Among 9 crystals that contain zinc, we look for one whose volume per atom equals 10.88 Å³ to within 0.50 Å³. The volume per atom is calculated with PBEsol+D3 in SIESTA, one candidate after another. The table below lists the mean atomic mass of every candidate, which is known in advance.

| candidate | structure | mean atomic mass (u) |
|---|---|---|
| MgZn2CdO4 | Amm2 | 41 |
| Ca2MgZnI2N2 | Cmm2 | 56 |
| ZnSnO3 | R3c | 46 |
| CdZnS2 | R3m | 60 |
| Zn2TeSe | Pmn2_1 | 84 |
| MgZnO2 | P-6m2 | 30 |
| MgZnSe2 | P-6m2 | 62 |
| ZnSnSe2 | R3m | 86 |
| Zn2GePbAs4 | C2 | 89 |

Among crystals that contain zinc, a higher mean atomic mass has mostly gone together with a larger volume per atom in earlier results. We use this trend to decide which candidate to try next.

Our first choice is MgZnSe2, for which we obtain 23.22 Å³.

As the last result is too high, we pick MgZnO2, whose mean atomic mass of 30 u is lower, and find 11.13 Å³.

The result lies close enough to the target of 10.88 Å³, and this crystal is therefore the one sought.